### Selecting from films that contain niobium by maximum atomic spin moment

The aim is to find which of 10 films that contain niobium has a maximum atomic spin moment of 2.6 μB, within 0.1 μB. The maximum atomic spin moment is calculated for one candidate at a time with PBEsol in Quantum ESPRESSO 7.5. Earlier calculations give the mean nearest-neighbour distance for every candidate, as shown in the following table.

<table>
<tr><th>candidate</th><th>crystal structure</th><th>film</th><th>mean nearest-neighbour distance (Å)</th></tr>
<tr><td>NbMnAs2(11-20)</td><td>P-3m1</td><td>6.8 Å</td><td>2.48</td></tr>
<tr><td>BaNbMnAs2(100)</td><td>I-4m2</td><td>6.0 Å</td><td>2.63</td></tr>
<tr><td>Nb2CrCN2(010)</td><td>Imm2</td><td>4.3 Å</td><td>2.04</td></tr>
<tr><td>NbVN2(11-20)</td><td>P-6m2</td><td>5.7 Å</td><td>1.99</td></tr>
<tr><td>NbMnP2(10-10)</td><td>P-3m1</td><td>11.3 Å</td><td>2.34</td></tr>
<tr><td>NbCrAlC(11-20)</td><td>P-6m2</td><td>6.0 Å</td><td>2.15</td></tr>
<tr><td>TiNbO4(010)</td><td>Pnc2</td><td>4.7 Å</td><td>1.84</td></tr>
<tr><td>NbVSe4(100)</td><td>Cmmm</td><td>4.3 Å</td><td>2.45</td></tr>
<tr><td>NbCrO4(100)</td><td>I-4m2</td><td>3.9 Å</td><td>1.87</td></tr>
<tr><td>NbZn2Fe(110)</td><td>P4/mmm</td><td>7.7 Å</td><td>2.54</td></tr>
</table>

For films that contain niobium, earlier results link a larger mean nearest-neighbour distance with a larger maximum atomic spin moment in most cases. Candidates are picked on that basis.

The first calculation, for Nb2CrCN2(010), yields a maximum atomic spin moment of 1.5 μB. To bring the value up, NbMnP2(10-10) is calculated next, with a larger mean nearest-neighbour distance of 2.34 Å. It yields 2.4 μB. Fitting a straight line to the last two points gives a target mean nearest-neighbour distance near 2.41 Å. NbVSe4(100), with 2.45 Å, is the nearest candidate left and gives 0.2 μB. For NbVSe4(100), the result departs from the rule of thumb and moves away from the target. Factors besides mean nearest-neighbour distance play a role here. The search proceeds. Since the value is below the target, a crystal with a larger mean nearest-neighbour distance is chosen next. This is BaNbMnAs2(100) (2.63 Å), which gives 3.2 μB. Joining the two most recent results by a straight line indicates a mean nearest-neighbour distance of about 2.59 Å. Among those left, NbZn2Fe(110) (2.54 Å) lies nearest and gives 2.6 μB. This crystal meets the target, which ends the search.